## Finding the biaxial strain in the (100) plane that gives TaNb3C2N2 (Pmm2) a chosen volume per atom

At what biaxial strain in the (100) plane does the volume per atom of TaNb3C2N2 (Pmm2) reach 10.83 Å³, within 0.02 Å³? Calculations with PBE in VASP answer this. The available settings are -2.25, -1.5, -0.75 and 0 %. No others can be computed.

The first run, at 0 %, gives 10.95 Å³. Current value: too high. Because stretching a crystal usually gives it more volume, we move to -1.5 %. Result: 10.73 Å³.

A linear estimate from the last two points gives about -0.82 %. We run the closest available setting, -0.75 %, and get 10.84 Å³. This meets the target, 10.83 Å³, within the tolerance. The search took three runs.